This search goes through 9 crystals that contain nitrogen looking for a shear modulus of 24.80 GPa, within 6.00 GPa. We run BEEF-vdW in VASP 6.6.1 on one candidate at a time.

We already have the formation energy for all candidates from earlier work, as follows.

```
candidate         formation energy (eV/atom)
Hf3CdN4 (Pm-3m)                      −1.1054
Hf3CuN4 (Pm-3m)                      −1.2174
Ti3CrN4 (Pm-3m)                      −1.3521
MgSn3C4N8 (R-3m)                     −0.0440
MgHf3N4 (Pm-3m)                      −1.6062
TiCr3N4 (Pm-3m)                      −0.7022
Zn3GaN4 (P-43m)                       0.3780
Ti4C3N (Pm-3m)                       −1.1058
MgZn3C4N8 (R-3m)                     −0.1905
```

For crystals that contain nitrogen, past results suggest that a lower shear modulus usually comes with a higher formation energy. We pick candidates with that in mind. First up is MgZn3C4N8, with a shear modulus of 33.13 GPa. To bring the value down to the target, we chose a crystal with a higher formation energy, namely MgSn3C4N8 at −0.0440 eV/atom. The result is 23.91 GPa. This is the one we were looking for, found after two runs.